Goal: find one of 10 crystals of two elements with a Young's modulus of 73.44 GPa, within 5.00 GPa. Candidates are calculated one by one with r2SCAN+D3(BJ) in the unnamed code. The following table gives the known volume per atom of the candidates. All values are from earlier calculations.

```
candidate	structure	volume per atom (Å³)
SiS2	CdI2 type	18.1
SiSe2	CdI2 type	21.5
NbTe2	P6_3/mmc	27.2
TaP	I4_1md	15.5
Cu3Sn	P6_3/mmc	13.7
GaSe	P-6m2	24.5
ZnS	P6_222	17.5
PdTe2	CdI2 type	24.3
SiO2	CdI2 type	9.3
GaSe	R3m	24.5
```

The choice follows a trend seen in earlier results for crystals of two elements. When the volume per atom is larger, the Young's modulus is mostly lower.

1. Candidate 1 is NbTe2, with a result of 52.23 GPa.
2. Too low. We pick a candidate with a smaller volume per atom, GaSe (P-6m2) (24.5 Å³). The result is 48.72 GPa.
3. The result for GaSe (P-6m2) does not follow the rule of thumb. So volume per atom does not explain everything. The search continues. To bring the value up, we pick a crystal whose volume per atom is smaller: PdTe2, at 24.3 Å³. The result is 74.43 GPa.

This is the one that was looked for. The search stops after three runs.